Out of 12 crystals that contain lutetium, I wanted one whose Debye temperature came to 139.8 K within 20.0 K. I ran PET-OMAD-S calculations in UPET 0.3.1, one candidate after another.

Earlier calculations had given the volume per atom for every candidate, listed below.

```
candidate     structure  volume per atom (Å³)
LuTlTe2            R-3m                  31.8
Lu2Si2O7           C2/m                  12.7
LiLuCu2         Heusler                  16.3
LuScInN3           Imm2                  12.2
LaLuV2O8          I-4m2                  14.2
Lu2HfB6            R-3m                  10.3
LuHgSn     half-Heusler                  26.0
LuNi2       cubic Laves                  14.2
LuZnSn     half-Heusler                  22.4
LuYP2O8           I-4m2                  11.8
LuNi2Sn         Heusler                  15.8
LuRh2       cubic Laves                  16.8
```

In earlier results for crystals that contain lutetium, the Debye temperature was mostly lower when the volume per atom was larger, which I used to pick the next candidate.

The search began with LuScInN3, for which I got 534.9 K.

Too high, so I moved to a larger volume per atom and tried LuHgSn, whose volume per atom is 26.0 Å³. The result was 80.4 K.

A linear estimate from the previous two results put the target at a volume per atom near 24.2 Å³. Next was LuZnSn, whose volume per atom of 22.4 Å³ was the closest left, and it came out at 158.2 K.

That was within the tolerance of the target, so this crystal was the one I was looking for.